The question addressed is which share of Pt replaced by Pd gives CoNiPt2 (Cmmm) a transverse speed of sound of 2.09 km/s to within 0.02 km/s. The answer comes from a series of EAM calculations in LAMMPS 22 Jul 2025. Runs are possible only at the following settings: 25, 50, 75 and 100 %.

Starting at 25 %, the workflow obtains 2.01 km/s.

With the starting setting at the edge of what is available and its result below the target, the search can only proceed in one direction. It moves to 75 %, where the calculation returns 2.21 km/s.

From the last two points, a linear estimate places the target at roughly 45 %. The run at 50 %, the closest setting on offer, returns 2.10 km/s.

Since the result falls inside the tolerance, the search is complete after three runs.

The following table gathers the runs from the preceding steps, kept in the order in which they were made.

| share replaced (%) | transverse speed of sound (km/s) |
|---|---|
| 25 | 2.01 |
| 75 | 2.21 |
| 50 | 2.10 |